The volume per atom of MgZnTe2 (P3m1) is to be brought to 32.455 Å³, within 0.200 Å³, by adjusting the share of Zn replaced by Cd. Each setting is calculated with PET-OMat-S using UPET 0.3.1. Calculations are available only at the following settings: 0, 33.3, 66.7 and 100 %.

Starting at 66.7 %, the result is 34.246 Å³.

The value is too high. As a single run gives no direction, a second is made at 33.3 %, giving 33.120 Å³.

Drawing a straight line through the last two results gives about 14 % for the target. The run is made at 0 %, the nearest available setting, and yields 32.072 Å³.

No setting meets the tolerance. The neighbouring settings 0 % and 33.3 % give results on either side of the target of 32.455 Å³, but neither is close enough. The nearer is 0 %, at 32.072 Å³, and linear interpolation between the two places the target at about 12 %.

For reference, the runs described above are tabulated here in the order in which they were performed.

\begin{tabular}{lr}
\hline
share replaced (\%) & volume per atom (Å³) \\
\hline
66.7 & 34.246 \\
33.3 & 33.120 \\
0 & 32.072 \\
\hline
\end{tabular}